Going through crystals of space group I-4m2 that contain phosphorus to hit a chosen lattice parameter a

Out of 8 crystals of space group I-4m2 that contain phosphorus, which one has a lattice parameter a of 3.9019 Å, within 0.0100 Å? We calculate lattice parameter a one candidate at a time with LDA in Quantum ESPRESSO.

What we do know up front is the mean atomic mass of every candidate:

```
candidate,mean atomic mass (u)
In3AsP2,80
In3As2P,88
Ga3As2P,65
Al3As2P,44
Ga3AsP2,58
In2BAs2P,70
AlIn2As2P,73
Ga2InP3,58
```

Earlier results for crystals of space group I-4m2 that contain phosphorus show that those with a higher mean atomic mass mostly have a larger lattice parameter a. We can use that to guide the choice. Our first calculation is for Ga3As2P, and it gives 3.9172 Å. Since the result is above the target, we pick Ga2InP3 with its lower mean atomic mass of 58 u. That gives 3.9057 Å. This one meets the target of 3.9019 Å within the tolerance, which makes it the crystal we were after.